The aim is to find the biaxial strain in the (010) plane at which the band gap of Cd5SeS4 (Cm) reaches 1.19 eV, within 0.01 eV. Calculations with r2SCAN in VASP 6.6.1 are used to answer this. At settings other than 0, +1, +2 and +3 %, no runs could be done.

We start at +3 %, which gives 1.08 eV.

With the first run at the limit of the range and its value too low, only the settings on the far side were left to try. +1 % came next and gave 1.28 eV.

A linear estimate based on the last two runs points to about +1.9 %. We therefore run at +2 %, the closest available setting, and obtain 1.18 eV.

The target is reached at +2 %, where the value is 1.18 eV. The search took three runs.

The runs described so far are summarised below in the order in which they were made.

| strain (%) | band gap (eV) |
|---|---|
| 3 | 1.08 |
| 1 | 1.28 |
| 2 | 1.18 |